For AlBAs2 (P-4m2), the lattice parameter c depends on share of B replaced by Si. The aim is a value of 5.479 Å, within 0.001 Å. The calculations are done with PET-OMat-S in UPET. The settings at which a calculation may be performed are restricted to 0, 6.25, 12.5 and 25 %.

The first run is at 12.5 %. It gives 5.464 Å. Too low so far. One point cannot show the trend. The next run is at 25 %, and it gives 5.479 Å. The target is met within the tolerance. That ends the search after two runs.